### Search for a formation energy target among crystals that contain titanium

Target: formation energy = -0.585 eV/atom ± 0.100 eV/atom. Candidates: 12 crystals that contain titanium. Method: PBE in Quantum ESPRESSO, one candidate per run.

Values of mean nearest-neighbour distance for the candidates, from earlier calculations:

| candidate | structure | mean nearest-neighbour distance (Å) |
|---|---|---|
| TiGa3 | I4/mmm | 2.689 |
| TiNbSi2 | Pmmm | 2.603 |
| Ti3Se2O4 | C2 | 1.944 |
| ZrTiPb2O6 | R3m | 2.063 |
| ZrHf2TiO8 | P-42m | 2.008 |
| TiNbN2 | I4_1/amd | 2.137 |
| Ba2SrTi3O9 | Amm2 | 2.058 |
| TiPdGe | P4/nmm | 2.611 |
| HfTiNb2O8 | Cmm2 | 2.031 |
| Sc4Ti3O12 | R-3 | 2.002 |
| TiBe12 | I4/mmm | 2.161 |
| Ti3Mo3C5 | Cm | 2.067 |

In earlier results for crystals that contain titanium, the formation energy mostly rises with the mean nearest-neighbour distance: a larger mean nearest-neighbour distance goes with a higher formation energy. The candidates are chosen accordingly. The first run, on TiPdGe, yields -0.434 eV/atom. Since the value lies above the target, TiNbSi2 is chosen for its smaller mean nearest-neighbour distance of 2.603 Å. It yields -0.444 eV/atom. The value is above the target, which calls for a smaller mean nearest-neighbour distance. TiBe12, at 2.161 Å, gives -0.145 eV/atom. The result for TiBe12 moved away from the target, contrary to the rule of thumb, so the mean nearest-neighbour distance does not determine the outcome alone. The search continues. Since the value lies above the target, Ti3Mo3C5 is chosen for its smaller mean nearest-neighbour distance of 2.067 Å. It yields -0.597 eV/atom. This crystal is the one sought, and the search ends after four runs.